# Selection of a candidate from crystals that contain titanium on the basis of formation energy

Which of 9 crystals that contain titanium has a formation energy of −2.852 eV/atom within 0.100 eV/atom? To answer this, candidates were calculated one after another using PBEsol as implemented in VASP.

The following table lists, for each candidate, the volume per atom established in earlier calculations.

| candidate | structure | volume per atom (Å³) |
|---|---|---|
| ZrTiSi | P-62m | 17.171 |
| Ti8C3N | C222 | 12.858 |
| TiNi2 | cubic Laves | 12.074 |
| LaTi2AgO6 | P4/mmm | 11.564 |
| HfTi | Cm | 19.157 |
| TiCu7 | P-6m2 | 11.980 |
| TiWSi2O8 | Imm2 | 9.312 |
| Ti3SnTe8 | P-4 | 27.416 |
| TiWO5 | Pmn2_1 | 13.101 |

Previous results for crystals that contain titanium show a general tendency for the formation energy to be higher when the volume per atom is larger, and candidates were chosen with this in mind. The first candidate is TiWO5, for which the formation energy comes out at −2.520 eV/atom. Being above the target, this result points to a smaller volume per atom. LaTi2AgO6, with 11.564 Å³, was therefore calculated next and gives −2.835 eV/atom. Its value matches the target of −2.852 eV/atom within the tolerance, so this is the crystal being looked for.